The task is to pick out, from 9 crystals that contain platinum, one with a maximum zone-centre phonon frequency without LO shift of 268.9 cm⁻¹ within 7.0 cm⁻¹. The candidates are calculated singly with HSEsol in the unnamed code. For each candidate, the mean nearest-neighbour distance is known from calculations done before. The values are:

| candidate | mean nearest-neighbour distance (Å) |
|---|---|
| PdPtSi (half-Heusler) | 2.440 |
| PtRu3 (Cu3Au type) | 2.665 |
| PtSiGe (half-Heusler) | 2.525 |
| Fe3Pt (Cu3Au type) | 2.646 |
| Co3Pt (Cu3Au type) | 2.582 |
| Al3Pt (Cu3Au type) | 2.748 |
| CoPtSi (half-Heusler) | 2.340 |
| Fe2PtSn (F-43m) | 2.677 |
| PtRhSi (half-Heusler) | 2.409 |

In earlier results for crystals that contain platinum, those with a larger mean nearest-neighbour distance have tended to show a lower maximum zone-centre phonon frequency without LO shift, and we use that to choose the next candidate. The first candidate is CoPtSi, and it gives 400.4 cm⁻¹. Too high. Going to a larger mean nearest-neighbour distance, we tried Co3Pt (2.582 Å) and got 264.7 cm⁻¹. That matches the target of 268.9 cm⁻¹, so this crystal is our answer and the search is done.